For K3TaNb2O9 (Cm), the biaxial strain in the (100) plane is varied until the effective electron mass is within 0.001 mₑ of 0.432 mₑ. All runs use PBEsol in Quantum ESPRESSO. Calculations are available only at -2, -1, 0, +1 and +2 %.

The search starts at -1 %, which gives 0.436 mₑ. This is too high. A single run does not show which direction lowers the value, so a second run is made at 0 %. It gives 0.487 mₑ. The previous change increased the deviation. A run at -2 %, in the opposite direction, gives 0.433 mₑ. The result matches 0.432 mₑ within the tolerance. The search ends after three runs.